Screening crystals that contain cadmium for a specified band gap

One candidate at a time, the band gap of 13 crystals that contain cadmium is calculated with SCAN+rVV10 in VASP until one comes to 0.31 eV, within 0.06 eV.

The table below lists the mean atomic mass already known for each candidate.

```
candidate	structure	mean atomic mass (u)
CdS	zinc blende	72.2
Cd2HgSeS2	Imm2	94.8
MgCd3Se2S2	R3m	72.9
Cd2TeS	P-4m2	96.1
CdCN2	R-3m	38.1
CdPbSe2	P4/mmm	119.4
ZnCd2SeS2	Imm2	72.2
Mg2ZnCdTe4	P3m1	92.1
CdGeSe2	P4/mmm	85.7
CdSiP2	I-42d	50.6
MgCd2S3	Immm	57.6
Cd2HgTe3	Imm2	134.7
Cd2TeSe	I-42d	107.8
```

In earlier results for crystals that contain cadmium, the band gap is mostly smaller when the mean atomic mass is higher. This is used to choose the next candidate.

Run 1 is Cd2HgSeS2. Its band gap is 0.54 eV. The value is above the target, so Cd2TeSe comes next. Its mean atomic mass, 107.8 u, is higher, and its result is 0.91 eV. Cd2TeSe does not follow the rule of thumb: its result moved away from the target. Other factors besides mean atomic mass play a part. To bring the value down, Cd2HgTe3 is taken next, with a higher mean atomic mass of 134.7 u. It gives 0.31 eV. The target value 0.31 eV is met by this crystal, and the search stops.